Question: at which biaxial strain in the (001) plane does the mean nearest-neighbour distance of ZrHf4N5 (Immm) reach 2.2405 Å, within 0.0005 Å? Answered with PET-OMAD-S calculations in UPET 0.3.1. Runs are limited to 0, +0.5, +1 and +1.5 %.

The first run, at 0 %, gives 2.2367 Å.

Current value: too low. It is known that stretching a crystal usually moves its atoms apart. This points to +0.5 % as the next setting, and it gives 2.2404 Å. That is near enough to 2.2405 Å, so the search ends after two runs.